Among 11 crystals that contain aluminium, one with a formation energy of −0.8939 eV/atom within 0.1000 eV/atom is sought. Candidates are calculated one after the other with PBE using GPAW. Values of the volume per atom, obtained in earlier calculations, are available for all candidates and are given below.

\begin{tabular}{lrr}
\hline
candidate & structure & volume per atom (Å³) \\
\hline
AlCuF4 & R-3m & 11.0 \\
LaLuAl2O6 & I-42m & 10.7 \\
Al2InBAs4 & P3m1 & 22.5 \\
Al3NiAg2 & P4/mmm & 15.1 \\
AlMo & Cmmm & 15.3 \\
LaScAl2O6 & P4/mmm & 10.4 \\
AlCd2Ag & F-43m & 20.0 \\
AlInBi2 & P3m1 & 36.4 \\
AlB3Bi2As2 & Cm & 19.6 \\
AlInAsP & Pmn2\_1 & 24.7 \\
Y3Sc2Al6InN12 & P31m & 13.6 \\
\hline
\end{tabular}

The choice of candidates draws on earlier results for crystals that contain aluminium, which indicate that a larger volume per atom mostly goes together with a higher formation energy. The calculation for AlB3Bi2As2, taken first, gives 0.4414 eV/atom. To lower the result, a candidate with a smaller volume per atom is selected, namely AlCuF4 (11.0 Å³). It yields −2.2720 eV/atom. Drawing a straight line through the two most recent results, the target corresponds to a volume per atom of roughly 15.4 Å³. Among the candidates left, AlMo, with 15.3 Å³, lies closest, and its calculation gives −0.1237 eV/atom. A linear estimate from the last two results puts the target near a volume per atom of 13.8 Å³. The closest remaining candidate is Y3Sc2Al6InN12 (13.6 Å³), which yields −1.1353 eV/atom. The straight line defined by the last two results reaches the target at a volume per atom of approximately 14.0 Å³. The next calculation is therefore made for Al3NiAg2, whose volume per atom of 15.1 Å³ is closest, and gives −0.2272 eV/atom. Judging from the results and the rule that guided the search, the wanted crystal should have a volume per atom between 13.6 Å³ and 15.1 Å³. Since no untried candidate falls in this range, the search stops at this point. In all, five runs were made. The closest was Y3Sc2Al6InN12, at −1.1353 eV/atom, compared with a target of −0.8939 eV/atom.